This protocol describes a search for the biaxial strain in the (0001) plane at which the minimum direct gap of Sr2SiCO6 (R32) equals 5.191 eV within 0.010 eV. All runs use HSE06@PBE in GPAW 26.7.0. The calculations used structures that had first been relaxed with PBE. The runs can only be carried out at the following settings: 0, +1, +2 and +3 %.

We begin with 0 %, which yields 5.241 eV. The first run used a setting at one end of the available range, and its result came out too high. Only settings on one side are left to try, so the next run uses +2 %. It gives 5.118 eV.

A straight line through the last two runs reaches the target at about +0.8 %. The nearest available setting is +1 %, which gives 5.185 eV. With this, the target of 5.191 eV is met within the tolerance, and the search stops.